We screen 14 crystals of space group Cc for a density of 4.540 g/cm³, with a tolerance of 0.100 g/cm³. Each calculation uses PBE in VASP and treats a single candidate.

We list the candidates together with their known mean atomic masses.

```json
[
  {"candidate": "Ga2BAs3", "mean atomic mass (u)": 62.5},
  {"candidate": "Al2H", "mean atomic mass (u)": 18.3},
  {"candidate": "Ga3As2P", "mean atomic mass (u)": 65.0},
  {"candidate": "GaAlN2", "mean atomic mass (u)": 31.2},
  {"candidate": "ZnBe2O3", "mean atomic mass (u)": 21.9},
  {"candidate": "AlBO2", "mean atomic mass (u)": 17.4},
  {"candidate": "ZnBe2Se3", "mean atomic mass (u)": 53.4},
  {"candidate": "TaAlP2SO12", "mean atomic mass (u)": 29.1},
  {"candidate": "MgS", "mean atomic mass (u)": 28.2},
  {"candidate": "Mg2NiSe3", "mean atomic mass (u)": 57.4},
  {"candidate": "LiCl", "mean atomic mass (u)": 21.2},
  {"candidate": "LiF", "mean atomic mass (u)": 13.0},
  {"candidate": "AlN", "mean atomic mass (u)": 20.5},
  {"candidate": "Mg2CdS3", "mean atomic mass (u)": 42.9}
]
```

In earlier results for crystals of space group Cc, a higher mean atomic mass usually accompanies a higher density. Candidates are chosen with this in mind. We start with Mg2CdS3, which gives 2.965 g/cm³. This falls short of the target. The next candidate has a higher mean atomic mass. We choose Ga3As2P, with 65.0 u, which yields 4.738 g/cm³. The last two results define a straight line. It meets the target at a mean atomic mass of roughly 62.5 u. We take Ga2BAs3 (62.5 u), the nearest candidate left, and obtain 5.200 g/cm³. The result for Ga2BAs3 moved away from the target, against the rule of thumb. The mean atomic mass is therefore not the only factor. The search continues. Since the value is above the target, we try ZnBe2Se3, with a lower mean atomic mass of 53.4 u. This gives 4.574 g/cm³. It matches 4.540 g/cm³ within the tolerance. The search ends after four runs.